## Finding a wanted density among crystals of space group P-3m1 that contain bismuth

The task is to find, among 13 crystals of space group P-3m1 that contain bismuth, a crystal with a density of 5.909 g/cm³, within 0.300 g/cm³. Each candidate is calculated in turn with PBE in GPAW.

Here are the candidates together with their known mean atomic mass.

```
candidate   mean atomic mass (u)
Ag2Bi3                     168.5
Ag3Bi2SbS6                  88.0
Cs4TaBiF12                  63.9
Mg3Bi2                      98.2
Au3Bi2                     201.8
Li3Bi2PS6                   55.2
Ag3Bi2                     148.3
NbBiTe2                    139.3
BaMg2Bi2                   120.8
VMnBi2                     131.0
NiPdBi2                    145.8
Bi2Se                      165.6
NiAuBi2                    168.4
```

Among crystals of space group P-3m1 that contain bismuth, a higher mean atomic mass has mostly gone with a higher density in earlier results, which helps us decide what to try.

The first candidate is Bi2Se, with a density of 8.647 g/cm³. Too high. We move to BaMg2Bi2, whose mean atomic mass is lower at 120.8 u, and get 5.746 g/cm³. This is close enough, so the search ends with this crystal after two runs.